## Tuning the strain normal to the plane of Mn2Al (I4/mmm) by biaxial strain in the (110) plane

The aim is to find the biaxial strain in the (110) plane at which Mn2Al (I4/mmm) has a strain normal to the plane of -0.7 %, to within 0.1 %. Calculations were carried out with MACE-MPA-0 in MACE 0.3.16. The setting may take the values -1, -0.5, +0.5 and +1 % and no others.

Starting at +0.5 %, the calculation returns -0.4 %. So far the value is too high. It is known that a crystal that is stretched in a plane usually gets thinner across it. The search therefore continues with +1 %, and the result is -0.7 %. The search ends at +1 %, where the value of -0.7 % meets the target. In total, two runs were needed.